# Sr5Si3 (I4/mcm): choosing the biaxial strain in the (001) plane to reach a target volume per atom

For Sr5Si3 (I4/mcm), we search for the biaxial strain in the (001) plane that brings the volume per atom to 31.44 Å³ within 0.03 Å³. Each run is a PBEsol calculation in GPAW 26.7.0. For this question the available settings are 0, +0.5, +1 and +1.5 %. Intermediate values cannot be run.

A first run at 0 % yields 31.09 Å³. The result so far is too low, and stretching a crystal usually gives it more volume. On that basis the search continues with +1 %, which returns 31.43 Å³. This is within the tolerance, so the search ends here.